# Screening films with (11-20) faces for a target value of the ionisation energy

Using PBEsol in VASP 6.6.1, the ionisation energy is calculated for one candidate after another, in order to find which of 10 films with (11-20) faces reaches 5.758 eV within 0.050 eV.

The band gap of each candidate is known from earlier calculations and is listed below.

```
candidate	crystal structure	film	band gap (eV)
In2SbAs(11-20)	P3m1	4.4 Å	1.5
K2BrCl(11-20)	R-3m	6.8 Å	3.9
ZrSiC2(11-20)	P6_3mc	6.7 Å	0.8
Cd2SeS(11-20)	R3m	6.3 Å	1.6
AlGaO3(11-20)	R3m	9.2 Å	2.2
Ga5In3Sb2N10(11-20)	–	8 Å, Sb at the surface	1.3
Ga3SbAsP(11-20)	P3m1	6.1 Å	0.2
CaAl2Si2(11-20)	P-3m1	4.1 Å	0.7
CdTe(11-20)	wurtzite	13.8 Å	1.4
BaNiO3(11-20)	P6_3mc	5.6 Å	0.9
```

Among films with (11-20) faces, a larger band gap has in earlier results mostly gone with a higher ionisation energy, and the search is guided accordingly.

The first candidate is CdTe(11-20), whose ionisation energy comes out as 5.330 eV. As the value falls short of the target, the next candidate should have a larger band gap. This is AlGaO3(11-20), at 2.2 eV, which gives 6.806 eV. A straight line through the last two results puts the target at a band gap of about 1.6 eV. Of the crystals left, Cd2SeS(11-20) comes nearest, with 1.6 eV. It gives 5.746 eV. This lies within the tolerance, and the crystal is accordingly the one sought.